## Which of the crystals that contain silver has the wanted volume per atom

Candidates are 16 crystals that contain silver. Want volume per atom at 15.83 Å³, within 0.20 Å³. PBE+U in VASP, one at a time.

Mean atomic mass for all candidates, known beforehand:

\begin{tabular}{lrr}
\hline
candidate & structure & mean atomic mass (u) \\
\hline
Fe2AgRh3O8 & R3m & 46.88 \\
GdCu5Ag & R-3m & 83.26 \\
Ti4Mn2Ag3O13 & C2/m & 37.86 \\
LiFeAgO2 & C2/c & 40.53 \\
MnAg3F6 & R-3 & 49.25 \\
GdFe6Ag2Sn4 & P6/mmm & 90.99 \\
Ba2Fe3AgO6 & Fmmm & 53.84 \\
Eu2Ag3Si5 & Ibam & 76.80 \\
CoAg5O4 & Pmn2\_1 & 66.23 \\
LiNi2AgO4 & P6\_3/mmc & 37.02 \\
CrAgOF3 & P2\_1 & 38.81 \\
V2AgPdF11 & P-1 & 35.01 \\
CrAg8O6 & P6\_3cm & 67.40 \\
Ti2NiAgF11 & C2/m & 31.42 \\
LiMnAgO2 & C2/c & 40.35 \\
MnAg2Sn2F14 & C2/m & 40.74 \\
\hline
\end{tabular}

Among crystals that contain silver, earlier results link a higher mean atomic mass to a larger volume per atom in most cases. The choice follows this.

First candidate: Ti2NiAgF11. Volume per atom: 13.51 Å³. This is below the target, so a crystal with a higher mean atomic mass is next: MnAg3F6, with 49.25 u. It gives 15.87 Å³. The crystal we looked for is found. The search ends.